## A target substitution energy among aluminium-doped crystals that contain selenium

The aim is to find, among 10 aluminium-doped crystals that contain selenium, one with a substitution energy of -0.7 eV, within a tolerance of 0.1 eV. The calculations use PET-MAD-S 1.6 in UPET and are done one candidate at a time.

The table below lists the distance to the site's neighbours of each candidate, taken from earlier calculations.

```
candidate    crystal structure                      defect  mean distance to neighbours (Å)
Zn5Te3Se2                  R3m  Al-doped, cell of 30 atoms                           2.6220
ZnCu2GeSe4               I-42m  Al-doped, cell of 32 atoms                           2.4388
Pb5TeSeS3                  R3m  Al-doped, cell of 40 atoms                           2.5259
CdCu2GeSe4               I-42m  Al-doped, cell of 32 atoms                           2.3919
SnPb2TeSe2                C2/m  Al-doped, cell of 30 atoms                           2.7531
Ge4Sn3Te6Se                 Cm  Al-doped, cell of 42 atoms                           2.9458
Cd2Hg2SeS3                 R3m  Al-doped, cell of 32 atoms                           2.3529
Cd3HgSe4                  P3m1  Al-doped, cell of 32 atoms                           2.4578
In2HgSe4                   I-4  Al-doped, cell of 35 atoms                           2.4276
Mg2Cd4TeSe5               P3m1  Al-doped, cell of 48 atoms                           2.5204
```

The choice is guided by what earlier results show for aluminium-doped crystals that contain selenium: where the distance to the site's neighbours is larger, the substitution energy is mostly higher as well.

The search begins with Al-doped ZnCu2GeSe4, and the result is -0.1 eV. Since the result exceeds the target, the next choice is Al-doped Cd2Hg2SeS3, whose distance to the site's neighbours of 2.3529 Å is smaller. It yields -2.0 eV. From a linear estimate based on the last two results, the target should lie at a distance to the site's neighbours of roughly 2.4117 Å. We take Al-doped In2HgSe4, whose distance to the site's neighbours of 2.4276 Å is nearest, and get -1.7 eV. No candidate was found. Going by the results collected and the rule used to choose candidates, a crystal that meets the target would have a distance to the site's neighbours between 2.4276 Å and 2.4388 Å. None of the candidates still untried falls there. The best result, -0.1 eV, belongs to Al-doped ZnCu2GeSe4.